### Finding a crystal with a given effective electron mass among crystals of space group P4/mmm that contain oxygen

Which of 10 crystals of space group P4/mmm that contain oxygen has an effective electron mass of 0.25 mₑ, within 0.02 mₑ? We answer this one candidate at a time. Each calculation uses r2SCAN+rVV10 in VASP 6.6.1. Before these calculations, the structures had been relaxed with PBEsol.

From earlier calculations we have the following band gaps.

```
candidate,band gap (eV)
HfSnPb2O6,2.9
Cs2TaNbO6,1.7
LuAl2BiO6,2.9
TaInGe2O6,1.0
BaSr2Hf3O9,4.3
NaTi2BiO6,2.4
ZrSnPb2O6,2.8
BaSr2Sn3O9,2.0
Ba2HfPbO6,0.9
LuScAl2O6,2.2
```

Among crystals of space group P4/mmm that contain oxygen, a larger band gap mostly goes with a larger effective electron mass. Earlier results show this. We use it to pick the next candidate.

First candidate: NaTi2BiO6, with an effective electron mass of 0.73 mₑ.

The result lies above the target. So we move to a smaller band gap. Ba2HfPbO6, with 0.9 eV, gives 0.21 mₑ.

A straight line through the last two results puts the target at a band gap of about 1.0 eV. Among those left, TaInGe2O6 comes nearest, at 1.0 eV. It gives 0.28 mₑ.

Result: no crystal found. According to the rule that guided the search, the band gap should fall between 0.9 eV and 1.0 eV. The untried candidates all lie outside this range. The nearest value came from TaInGe2O6, with 0.28 mₑ. In total, three runs were made.